### Which of the crystals of four elements has the wanted formation energy

We look for a crystal among 13 crystals of four elements whose formation energy is -1.1543 eV/atom, to within 0.0900 eV/atom. Candidates are calculated one by one with PBEsol in the unnamed code. Earlier calculations provide the mean nearest-neighbour distance for all candidates. They are collected here.

```
candidate,mean nearest-neighbour distance (Å)
CdPtTeSe (P4/mmm),2.7642
TiMoSiC (P6_3mc),2.2272
In4SbAs2P (Cmmm),2.7893
BaMgAgGe2 (I-4m2),2.7958
SrAl2SnO6 (P4/mmm),1.9933
MgZn3Se2S2 (P3m1),2.3854
In2CuBiSe2 (I-4m2),2.5847
LiInCo4Se8 (F-43m),2.3907
TaGaCd2As4 (Pmm2),2.4831
TiNbCN (R3m),2.1460
LaSc2GaO6 (R3),2.0453
MgZn4SeS4 (R3m),2.3411
Sc2GeTe2Se2 (Imm2),2.6919
```

The choice is guided by what earlier results show for crystals of four elements: where the mean nearest-neighbour distance is larger, the formation energy is mostly higher as well.

For the first candidate, LaSc2GaO6, the formation energy comes out as -3.1322 eV/atom. Since the value falls short of the target, Sc2GeTe2Se2 was taken next because of its larger mean nearest-neighbour distance of 2.6919 Å. The result is -0.9935 eV/atom. A straight line through the last two results puts the target at a mean nearest-neighbour distance of about 2.6433 Å. Of the remaining candidates, In2CuBiSe2 comes nearest (2.5847 Å), and it gives -0.1773 eV/atom. The result for In2CuBiSe2 moved away from the target, against the rule of thumb, so the mean nearest-neighbour distance is not all that counts. The search continues. Since the result exceeds the target, the next choice is MgZn4SeS4, whose mean nearest-neighbour distance of 2.3411 Å is smaller. It yields -0.9020 eV/atom. From a linear estimate based on the last two results, the target should lie at a mean nearest-neighbour distance of roughly 2.2563 Å. We take TiMoSiC, whose mean nearest-neighbour distance of 2.2272 Å is nearest, and get -0.6262 eV/atom. Contrary to the rule of thumb, TiMoSiC takes us further from the target. The mean nearest-neighbour distance clearly does not decide everything, and we carry on. Since the result exceeds the target, the next choice is TiNbCN, whose mean nearest-neighbour distance of 2.1460 Å is smaller. It yields -1.2069 eV/atom. That matches the target of -1.1543 eV/atom, so this crystal is the one sought.